Searching crystals of space group R3c for a given formation energy

The aim is to find, among 11 crystals of space group R3c, one with a formation energy of -2.763 eV/atom (tolerance 0.090 eV/atom). Each candidate is calculated in turn with SevenNet-0+D3(BJ) in SevenNet.

Each candidate already has a calculated volume per atom from earlier work. These are the values:

```
candidate  volume per atom (Å³)
ZrCdO3                   13.290
LiTaO3                   10.587
MgTiO3                   10.290
NaSbS3                   22.632
AlGaO3                    9.185
MgSiO3                    8.386
CdTiO3                   11.489
LuAlO3                   10.057
NaVS3                    19.549
NaNbS3                   21.627
LiNbO3                   10.760
```

For crystals of space group R3c, previous results show a trend: larger volume per atom, mostly higher formation energy. The choice of candidates follows it.

AlGaO3 first: -2.538 eV/atom. That is above target. Next is MgSiO3, with a smaller volume per atom of 8.386 Å³. Result: -2.751 eV/atom. This crystal meets the target within the tolerance. Total: two runs.